**Searching over the thickness of a film with (100) faces for a target mean nearest-neighbour distance in Na2MgCl4 (Pbam)**

The task is to find the thickness of a film with (100) faces at which Na2MgCl4 (Pbam) has a mean nearest-neighbour distance of 2.554 Å, allowing a deviation of 0.001 Å. To do so, we perform calculations with PBEsol in VASP. It should be kept in mind that runs are possible at 6.9, 10.3, 13.7 and 17.2 Å and at no other settings.

We begin at 6.9 Å and obtain 2.527 Å. With the first run at an end of the range and its result too low, the remaining candidates lie on one side. 10.3 Å is run next and gives 2.543 Å. The change went the right way but fell short. A further step, to 13.7 Å, yields 2.550 Å. Since the last step brought us closer without reaching the target, we continue in the same direction to 17.2 Å. The result is 2.554 Å. The value agrees with the target of 2.554 Å within the tolerance, which concludes the search after four runs.